## Screening films that contain sulfur for a wanted work function

Out of 11 films that contain sulfur, we want the one with a work function of 5.308 eV within 0.050 eV. The work function comes from r2SCAN calculations in VASP 6.6.1, done candidate by candidate. Earlier calculations give the mean nearest-neighbour distance for each candidate, as listed below.

| candidate | crystal structure | film | mean nearest-neighbour distance (Å) |
|---|---|---|---|
| V3S4(0001) | P6_3/m | 4.8 Å | 2.260 |
| PbS(110) | rock salt | 6.3 Å | 2.903 |
| Cd3Se2S(001) | Immm | 17.7 Å | 2.735 |
| Cd2SeS(11-20) | R-3m | 5.9 Å | 2.713 |
| CuAsS(010) | Pnma | 7.5 Å | 2.237 |
| V2SiS2N2(11-20) | P-6m2 | 4.5 Å | 1.965 |
| Pb2SeS(11-20) | R-3m | 6.5 Å | 2.884 |
| TiMo2S4(010) | C2/m | 4.7 Å | 2.339 |
| NiSbS(001) | P2_13 | 8.8 Å | 2.360 |
| CuS2(001) | Pa-3 | 11.4 Å | 2.149 |
| PtS(101) | P4_2/mmc | 6.0 Å | 2.277 |

Earlier results for films that contain sulfur show that those with a larger mean nearest-neighbour distance mostly have a smaller work function. We use this to guide the choice among the candidates. The first candidate is Cd2SeS(11-20). Its work function comes out as 5.031 eV. Below target, so we go to NiSbS(001), whose mean nearest-neighbour distance is smaller at 2.360 Å. Result: 4.703 eV. With NiSbS(001) we went further from the target instead of closer. The mean nearest-neighbour distance clearly does not decide everything, but we continue. To bring the value up we choose a smaller mean nearest-neighbour distance: V2SiS2N2(11-20) has 1.965 Å and gives 5.925 eV. Fitting a straight line to the last two results gives an estimated mean nearest-neighbour distance of 2.164 Å. CuS2(001), at 2.149 Å, is the best match left. It yields 5.299 eV. That is within the tolerance, so this is the crystal we were looking for.